Using PET-OMat-S in UPET, the strain along [0001] under uniaxial stress is varied until the mean nearest-neighbour distance of Ta3NbC2N2 (P3m1) lies within 0.001 Å of 2.064 Å. Only the settings -1, 0, +1 and +2 % were available for the runs.

Starting at 0 %, the calculation gives 2.054 Å. So far the result is too low, and because stretching a crystal usually moves its atoms apart, the search moves to +1 %. There the calculation gives 2.058 Å. Drawing a straight line through the last two results puts the target at about +2.5 %. Of the available settings, +2 % is nearest, and it gives 2.064 Å. With this value inside the tolerance, the search stops after three runs.